Question: which of the 14 copper-doped crystals has a substitution energy of 1.2 eV, within 0.1 eV? I calculate the substitution energy with PBE in the unnamed code, one candidate at a time. From earlier calculations I already have the distance to the site's neighbours of each candidate:

| candidate | crystal structure | defect | mean distance to neighbours (Å) |
|---|---|---|---|
| MgNi4S8 | R-3m | Cu-doped, cell of 26 atoms | 2.40 |
| NiPdPt2Si4 | Pm | Cu-doped, cell of 32 atoms | 2.63 |
| Au | fcc | Cu-doped, cell of 27 atoms | 2.89 |
| MgZnSe2 | P3m1 | Cu-doped, cell of 36 atoms | 2.47 |
| Ni8Si3Ge5 | Pm | Cu-doped, cell of 32 atoms | 2.49 |
| Ti3NbSi2Ge2 | Pm | Cu-doped, cell of 32 atoms | 2.80 |
| Zr2HfTiO8 | Pm | Cu-doped, cell of 48 atoms | 2.17 |
| AlAg6Sn | Pmm2 | Cu-doped, cell of 32 atoms | 2.89 |
| FeCo3B2 | Fmm2 | Cu-doped, cell of 36 atoms | 2.49 |
| FeNi | Cmmm | Cu-doped, cell of 36 atoms | 2.53 |
| AgAu7 | Fm-3m | Cu-doped, cell of 32 atoms | 2.88 |
| LiAl | Fd-3m | Cu-doped, cell of 32 atoms | 2.69 |
| Co2Ni2Si7Ge | Fmm2 | Cu-doped, cell of 24 atoms | 2.45 |
| ZnSb2O4 | P4_2/mbc | Cu-doped, cell of 28 atoms | 2.16 |

For copper-doped crystals, earlier results suggest that the substitution energy is mostly lower where the distance to the site's neighbours is larger. I pick candidates on that basis. Run 1 is Cu-doped Au, giving 0.0 eV. Too low. I switch to a smaller distance to the site's neighbours, choosing Cu-doped Ti3NbSi2Ge2 at 2.80 Å: 0.8 eV. The linear estimate from the last two results is a distance to the site's neighbours of roughly 2.75 Å. The closest remaining candidate is Cu-doped LiAl, at 2.69 Å. Result: 0.4 eV. The result for Cu-doped LiAl moved away from the target, against the rule of thumb, so distance to the site's neighbours is not all that counts. I carry on. Since the value is too low, I pick Cu-doped NiPdPt2Si4, whose distance to the site's neighbours is smaller at 2.63 Å. Result: 1.1 eV. That is the one. I stop here.